Among 9 crystals of the CdI2 type, we calculate the Fermi velocity of one candidate at a time with PBE in FLEUR MaX-R8.1, looking for one within 0.06 ×10⁵ m/s of 5.93 ×10⁵ m/s. The crystal structures were relaxed beforehand with PBE+D3(BJ), a different method from the one used for these values.

Each candidate's mean atomic mass is known in advance, as the table shows:

```
candidate  mean atomic mass (u)
PtSe2                    117.67
ZrTe2                    115.47
TiS2                      37.33
TiSe2                     68.60
PtTe2                    150.09
TaSe2                    112.96
TiTe2                    101.02
NbS2                      52.34
HfTe2                    144.56
```

The choice is guided by a pattern seen earlier in crystals of the CdI2 type. Those whose mean atomic mass is higher mostly have a higher Fermi velocity.

First up is ZrTe2, and its Fermi velocity is 5.35 ×10⁵ m/s.

Since the value falls short, we look for a higher mean atomic mass and choose HfTe2, with 144.56 u. Its result is 5.14 ×10⁵ m/s.

Contrary to the rule of thumb, HfTe2 takes us further from the target. The mean atomic mass is clearly not the whole story, but the search continues. Since the value falls short, we look for a higher mean atomic mass and choose PtTe2, with 150.09 u. Its result is 5.96 ×10⁵ m/s.

With this result, the search is over: this is the crystal we wanted, found after three runs.